Tuning the shortest interatomic distance of C (diamond) through the biaxial strain in the plane normal to [001]

The question addressed by these PBEsol calculations in the unnamed code is at which biaxial strain in the plane normal to [001] the shortest interatomic distance of C (diamond) equals 1.511 Å, within a tolerance of 0.002 Å. Only the settings -3, -1, 0 and +2 % were available for the runs.

The search begins at -1 %, with a result of 1.530 Å.

At this point the result is too high. It is known that stretching a crystal usually moves its atoms apart. This points the search toward -3 %, where the value is 1.512 Å. Since this falls within the tolerance, the search is finished.